# Finding a crystal with a chosen surface energy among films that contain mercury

Which crystal should we pick? The candidates are 10 films that contain mercury. The goal is a surface energy of 0.19 J/m², within 0.01 J/m². We compute the surface energy of each candidate separately, with HSE06 in the unnamed code. We already know the mean nearest-neighbour distance of every candidate from earlier calculations. Here they are.

```
candidate,crystal structure,film,mean nearest-neighbour distance (Å)
Cd4HgTe4Se(100),Imm2,4.5 Å,2.696
MgHgTe2(110),I-42d,13.7 Å,2.773
MgHgS2(010),Cm,8.2 Å,2.421
CdHg2Se2S(100),Cmc2_1,19.2 Å,2.584
ZnCd2Hg2S5(010),Cm,8.1 Å,2.414
InHgPSe(11-20),R3m,12.6 Å,2.528
CdHgS2(100),Pna2_1,7.2 Å,2.464
ZnHgSe2(100),Pna2_1,14.3 Å,2.482
HgZnTe2(110),I-42d,8.9 Å,2.662
Zn3Hg2Se5(100),Imm2,6.2 Å,2.465
```

We can use a trend seen in films that contain mercury. Those with a larger mean nearest-neighbour distance mostly have a lower surface energy.

Our first calculation is for Cd4HgTe4Se(100). It gives 0.17 J/m². To bring the value up, the next candidate has a smaller mean nearest-neighbour distance: HgZnTe2(110) (2.662 Å). The result is 0.19 J/m². Target met. The result for HgZnTe2(110) is 0.19 J/m². The search took two runs in all.